# Search over strain along [010] under uniaxial stress for a target mean nearest-neighbour distance in Zr2V3W4Mo (Cmm2)

We have been determining, by calculation with r2SCAN in VASP 6.6.1, which strain along [010] under uniaxial stress gives Zr2V3W4Mo (Cmm2) a mean nearest-neighbour distance of 2.6098 Å to within 0.0005 Å. Only the settings 0, +1, +2 and +3 % were available for runs, and no values between them have been computed.

The search opened with a run at +1 %, which gave 2.6161 Å. The result lay too high. To learn which way to move, we ran a second calculation at +2 %, giving 2.6126 Å. A straight line through the last two runs reaches the target at about +2.8 %. The nearest available setting is +3 %, and the run there gave 2.6099 Å. Since this is within the tolerance, the search was complete.